# The share of N replaced by C at which ScN (rock salt) reaches a set shear modulus

Runs with r2SCAN+D3(BJ) in the unnamed code are used to find the share of N replaced by C at which ScN (rock salt) reaches a shear modulus of 94 GPa. A deviation of up to 4 GPa is accepted. Calculations are available only at 0, 25, 50 and 75 %.

The search starts at 25 %. The result is 146 GPa. The result is too high. A single run cannot show the direction. The next run is at 0 %, and it gives 174 GPa. The last two runs define a straight line. It meets the target at about 71 %. The next run is at 75 %, the nearest available setting, and gives 94 GPa. This is within the tolerance. The search ends here.